Goal: find the biaxial strain in the (001) plane that brings the density of GaInP2 (P-4m2) to 4.369 g/cm³, give or take 0.009 g/cm³. Method: PBE, code: CP2K 2026.2. Calculations can be done at -2, -1, 0, +1 and +2 %, and at no other setting.

A first calculation at 0 % yields 4.324 g/cm³. Our last value was too low, and since stretching a crystal usually lowers its density, we know where to look next. The run at −1 % gives 4.371 g/cm³. The result lies within the tolerance, and we stop the search at this point.